The aim is to determine the biaxial strain in the (001) plane for which MgS (rock salt) attains a volume per atom of 17.276 Å³, within a tolerance of 0.040 Å³. The calculations are carried out in CP2K with PBE+D3(BJ). Calculations are available only at the following settings: -1, 0, +1 and +2 %.

The search begins at 0 %, where the result is 17.556 Å³. So far the result is too high. It is known that stretching a crystal usually gives it more volume. The search therefore moves to -1 %, which yields 17.275 Å³. The result is within the tolerance, so no further run is needed. In total, two runs were made.